**Which biaxial strain in the (0001) plane gives In2AsP (R3m) the in-plane stress I wanted**

The question is at which biaxial strain in the (0001) plane the in-plane stress of In2AsP (R3m) reaches 1.742 GPa, within 0.200 GPa. I answered it with PBE calculations in Quantum ESPRESSO. For this I'm restricted to runs at -2.4, -1.2, +1.2 and +2.4 %.

At -2.4 % the first calculation gives -2.987 GPa. The result so far is too low, and more stretching needs more tensile stress. That points to +1.2 %, and the run there gave 1.301 GPa. That step went the right way but not far enough, so I went further, to +2.4 %. It gives 2.502 GPa. The target of 1.742 GPa lies between the results for +1.2 % and +2.4 %, which are neighbouring settings, but neither result is within the tolerance. The closer one is +1.2 %, with 1.301 GPa. A straight line between the two results reaches the target at about +1.6 %.